Among 15 crystals that contain bismuth, one with an elastic constant C12 of 126 GPa is sought, within 4 GPa. The elastic constant C12 comes from SevenNet-l3i5 runs in SevenNet, one candidate after the other.

Below is the volume per atom for each candidate, as found in earlier calculations.

```
candidate             volume per atom (Å³)
AlInBiAs (R3m)                        31.9
Sc6BiSb (P-6m2)                       23.3
LiHfTiBiO6 (R3)                       12.5
Pd3Bi2O2 (R-3m)                       19.0
KBiF4 (R-3m)                          17.7
CaMg2Bi2 (P-3m1)                      30.8
GaInBi2 (P4_2/nmc)                    30.2
Ba2NbBiO6 (P4/mmm)                    16.4
InCoAu2Bi (P3m1)                      22.9
ScTiBi2O6 (R3)                        13.4
CsLaBi2O7 (P4/mmm)                    18.1
BaSr5GaBiO2 (P4/mmm)                  29.1
Fe2RuBiO6 (R3)                        12.3
AlBi3O6 (R3)                          14.5
Sc2AlBi3 (P-6m2)                      28.0
```

In earlier results for crystals that contain bismuth, volume per atom and elastic constant C12 mostly move in opposite directions. A candidate with a larger volume per atom is therefore expected to have a lower elastic constant C12.

Starting with ScTiBi2O6 gives 63 GPa.

Too low. Next comes Fe2RuBiO6, with a smaller volume per atom of 12.3 Å³. Result: 126 GPa.

This crystal meets the target of 126 GPa, and the search ends after two runs.